Finding the right share of P replaced by As for the band gap of LiZnP (half-Heusler)

The goal is to find the share of P replaced by As at which the band gap of LiZnP (half-Heusler) comes to 0.9 eV, give or take 0.1 eV. The tool for this is RPBE, run in GPAW. Runs were possible at a fixed set of values, namely 0, 25, 50, 75 and 100 %.

At 0 %, the first calculation yields 1.4 eV. Starting at one end of the range gave a value above the target. The search can now only go in one direction. It continues with 25 %. The result there is 1.1 eV. The last two runs define a straight line. It hits the target at roughly 42 %. At 50 %, the nearest setting, the value is 0.9 eV. That counts as a match for 0.9 eV. The search stops after three runs.